## Searching among crystals that contain sulfur for a crystal with a chosen volume per atom

Which of 8 crystals that contain sulfur reaches a volume per atom of 25.485 Å³, within 0.300 Å³? To answer this, the volume per atom is computed with PBEsol in VASP for one candidate at a time. The mean atomic mass of every candidate is already known and is listed in the table below.

| candidate | mean atomic mass (u) |
|---|---|
| LiGaSeS (I2_12_12_1) | 46.92 |
| CaSn3SeS3 (P4/mmm) | 71.42 |
| BeCd5Se3S3 (P3m1) | 75.35 |
| AuBS2 (P3m1) | 67.97 |
| InAgSeS (I2_12_12_1) | 83.43 |
| CdAg2S2 (P-3m1) | 78.45 |
| Al4FeHgS8 (F-43m) | 44.35 |
| Pb2SeS (R-3m) | 131.36 |

In earlier results for crystals that contain sulfur, crystals whose mean atomic mass is higher mostly have a volume per atom that is larger, which serves as a guide for the selection.

1. Starting the search, BeCd5Se3S3 is calculated first and gives 24.686 Å³.
2. With the last result too low, CdAg2S2 is chosen next for its higher mean atomic mass of 78.45 u. Its calculation gives 19.167 Å³.
3. For CdAg2S2 the value moved away from the target, which the rule of thumb did not predict. The mean atomic mass therefore does not decide the outcome alone, and the search continues. Since the result lies below the target, a crystal with a higher mean atomic mass is taken next: Pb2SeS, at 131.36 u, which gives 27.034 Å³.
4. Since the result lies above the target, a crystal with a lower mean atomic mass is taken next: InAgSeS, at 83.43 u, which gives 25.466 Å³.

With this value the crystal meets the requirement, and no further candidates need to be calculated.